I wanted to find the pressure at which ScAlN2 (P3m1) has a band gap of 4.47 eV (tolerance 0.01 eV), so I ran Quantum ESPRESSO with HSE06 at several settings. I should mention that the geometries were relaxed beforehand with PBE. Runs are possible only at 0, 3, 6 and 9 GPa.

I started at 0 GPa and got 4.36 eV. The value from my first run was too low, and that run had used the last setting available in that direction. That left one side only, so I tried 6 GPa and got 4.54 eV. A linear estimate from the two latest runs gives about 3.7 GPa. The nearest available setting is 3 GPa, and there the result was 4.47 eV. This meets the target of 4.47 eV within the tolerance, and I ended the search after three runs.